Using PBEsol in Quantum ESPRESSO, we look for the share of B replaced by Al that brings the heat capacity at 300 K of BP (zinc blende) to 17.15 J/(K·mol of atoms), allowing a tolerance of 0.30 J/(K·mol of atoms). No settings other than 0, 25, 50, 75 and 100 % were considered in the runs.

A first calculation at 75 % gives a value of 19.74 J/(K·mol of atoms).

Being above the target, this result calls for a second run to fix the direction. At 100 %, the value is 20.65 J/(K·mol of atoms).

A straight line through the last two runs reaches the target at about 4 %. The nearest available setting is 0 %, which gives 14.67 J/(K·mol of atoms).

Fitting a straight line to the last two results gives an estimate of about 41 %. The nearest available choice is 50 %, where the calculation returns 18.58 J/(K·mol of atoms).

The last two runs, joined by a straight line, point to roughly 32 %. At 25 %, the closest setting available, the value is 17.07 J/(K·mol of atoms).

This meets the target of 17.15 J/(K·mol of atoms) within the tolerance, which concludes the search after five runs.